Search among crystals that contain lanthanum for a target maximum zone-centre phonon frequency without LO shift

Which of 8 crystals that contain lanthanum has a maximum zone-centre phonon frequency without LO shift of 245.7 cm⁻¹, within 20.0 cm⁻¹? The maximum zone-centre phonon frequency without LO shift is calculated with AM05 in VASP, one candidate at a time.

Earlier calculations provide the mean nearest-neighbour distance listed below for each candidate.

| candidate | structure | mean nearest-neighbour distance (Å) |
|---|---|---|
| La3SnO | Pm-3m | 2.70 |
| LaAu2 | P6/mmm | 2.91 |
| LaGa2 | P6/mmm | 2.74 |
| LaGaO3 | R-3c | 2.06 |
| LaAg2 | P6/mmm | 2.94 |
| La3ZrO | Pm-3m | 2.71 |
| La2Be3P4 | P-6m2 | 2.29 |
| LaPd3 | Cu3Au type | 2.93 |

The choice is guided by earlier results for crystals that contain lanthanum: a larger mean nearest-neighbour distance usually comes with a lower maximum zone-centre phonon frequency without LO shift.

First candidate: La3SnO. Its maximum zone-centre phonon frequency without LO shift comes out as 360.1 cm⁻¹. Too high. Next is a crystal with a larger mean nearest-neighbour distance: LaAu2, at 2.91 Å. It gives 132.8 cm⁻¹. The last two results, joined by a straight line, suggest a mean nearest-neighbour distance of about 2.81 Å. The nearest candidate still available is LaGa2 at 2.74 Å. It gives 246.8 cm⁻¹. The result is within the tolerance. This crystal is the one sought, found after three runs.